Which of 9 crystals of space group P31m that contain sulfur has a band gap of 0.8 eV, within 0.1 eV, is determined by calculating the band gap of one candidate at a time with r2SCAN in VASP. Before these calculations, all structures were relaxed with PBEsol.

The mean atomic mass of each candidate is already known and is listed below.

| candidate | mean atomic mass (u) |
|---|---|
| Mg3Hg3SeS5 | 76.16 |
| Cs4Au6S5 | 124.92 |
| Zn6Te3SeS2 | 76.51 |
| Pb3SeS2 | 127.45 |
| Mg3Hg3Se5S | 91.80 |
| Cd3SeS2 | 80.05 |
| GaIn2Cu3Se3S3 | 68.59 |
| Cr3Ag2TeSe5S | 77.19 |
| Ga2InCu3Se3S3 | 64.83 |

For crystals of space group P31m that contain sulfur, earlier results indicate that the band gap is mostly larger where the mean atomic mass is higher. This trend is used to select the next candidate.

The first candidate is Pb3SeS2, with a calculated band gap of 1.5 eV. With the value too high, the next choice is Cs4Au6S5, whose mean atomic mass of 124.92 u is lower. The calculation gives 2.6 eV. Against the rule of thumb, Cs4Au6S5 lies further from the target than the previous candidate. The mean atomic mass is therefore not the only factor, and the search goes on. As the result lies above the target, Zn6Te3SeS2 is chosen next for its lower mean atomic mass of 76.51 u. It yields 0.9 eV. With this result the target of 0.8 eV is met within the tolerance, and the search among the crystals ends here.